At which biaxial strain in the (0001) plane does the density of CoNi2Si6 (P-3m1) reach 4.796 g/cm³, within 0.010 g/cm³? This section answers the question with PBE calculations in VASP. Calculations are available only at -1.5, -0.75, 0, +0.75 and +1.5 %.

The search starts at 0 %, where the result is 4.854 g/cm³. So far the value is too high. It is known that stretching a crystal usually lowers its density. The next run accordingly used +0.75 % and obtained 4.799 g/cm³. With this result inside the tolerance, the search is complete.